For Li3Sb (Fm-3m), the volume per atom is to be brought to 16.3 Å³, within 0.1 Å³, by choosing the pressure. Calculations with PBE in VASP at different settings settle the question. Here the available settings are 0, 1.5, 3 and 4.5 GPa, and results exist for no others.

A first calculation at 0 GPa yields 17.7 Å³. The result up to now is too high. It is known that pressure lowers the volume per atom, so the setting should be changed in that sense, and we therefore try 3 GPa, obtaining 16.3 Å³. Since this lies within the tolerance of the target value, we stop here, having made two runs in total.